A target minimum direct gap among crystals of three elements

Which of 14 crystals of three elements has a minimum direct gap of 1.407 eV, within 0.090 eV? Candidates are calculated one at a time with SCAN using VASP 6.6.1. Geometries were taken from a rev-vdW-DF2 relaxation done beforehand.

Each candidate has a known mean atomic mass. These values are listed here.

| candidate | mean atomic mass (u) |
|---|---|
| Ge2SeS (Pmc2_1) | 64 |
| CdSnO2 (P4/nmm) | 66 |
| GePbO2 (Cmc2_1) | 78 |
| CrMoO6 (P2_1/m) | 30 |
| Bi2Te2Se (R3m) | 150 |
| GeSnS2 (Pmc2_1) | 64 |
| GeSnSe2 (Pmc2_1) | 87 |
| Sn6SeS5 (Amm2) | 79 |
| AlB2N3 (R-3c) | 15 |
| PbIBr (P3m1) | 138 |
| CrMoO6 (Amm2) | 30 |
| W3MoTe8 (Imm2) | 139 |
| GeSnO2 (Pmc2_1) | 56 |
| WMoTe4 (Cm) | 132 |

Among crystals of three elements, a higher mean atomic mass usually goes with a smaller minimum direct gap. The search uses this to pick the next candidate.

The first crystal tried is GeSnSe2, with a minimum direct gap of 1.099 eV. The result is below the target. The next candidate should have a lower mean atomic mass. That is CdSnO2, at 66 u, which gives 1.440 eV. This crystal meets the target. No further candidates were checked.